I wanted to know at which biaxial strain in the (001) plane the band gap of Al2O3 (C2/m) would come to 4.285 eV, within 0.020 eV. This was worked out with PBEsol calculations in VASP 6.6.1. We were able to run the calculations at 0, +1, +2 and +3 % and at no other settings.

The search began at 0 %, with a result of 4.536 eV. The value from the first run was too high, and that run had been made at one end of the range of settings. This left only settings on one side, and of these +1 % was run next, giving 4.418 eV. A linear estimate based on the last two runs gave about +2.1 %. The run at the nearest available setting, +2 %, gave 4.289 eV. This met the target of 4.285 eV within the tolerance, so the search was complete.

Every calculation mentioned so far is shown in the table below, listed in the order in which it was run.

```
strain (%),band gap (eV)
0,4.536
1,4.418
2,4.289
```